**Finding the strain along [0001] under uniaxial stress that gives Al3AsP2 (P3m1) a chosen band gap**

We want to find the strain along [0001] under uniaxial stress at which Al3AsP2 (P3m1) has a band gap of 1.901 eV, with a tolerance of 0.004 eV. To do this, we run G0W0@PBE calculations in ABINIT at several settings. Before these calculations, the structures had been relaxed with another method, PBEsol. Runs were not possible at arbitrary settings. We could use -1, -0.5, 0, +0.5 and +1 % and no others.

To start, we try 0 %, which gives 1.947 eV. That is higher than we want. One run alone does not show which way the setting should change, so a second run follows at −0.5 %, giving 1.967 eV. A straight line through the last two runs reaches the target at about +1.15 %. The nearest available setting is +1 %, which gives 1.901 eV. This meets the target within the tolerance, and the search stops here. All together, three runs were made.

The table below lists every run described above, in the order in which it was made.

<table>
<tr><th>strain (%)</th><th>band gap (eV)</th></tr>
<tr><td>0</td><td>1.947</td></tr>
<tr><td>−0.5</td><td>1.967</td></tr>
<tr><td>1</td><td>1.901</td></tr>
</table>